Here we're looking for the pressure that gives Y3Si6N11 (P4bm) a mean nearest-neighbour distance of 1.8112 Å, within 0.0010 Å. The calculations are done with r2SCAN in VASP. Keep in mind that the choices are 0, 3, 6, 9 and 12 GPa. We can't do a run at any other setting.

At 3 GPa, the result is 1.8050 Å.
So far the result is too low. The physics helps here: pressure usually brings the atoms closer together. Following that, we pick 0 GPa, which comes out at 1.8111 Å.
This result meets the target within the tolerance, and with two runs made, we're finished.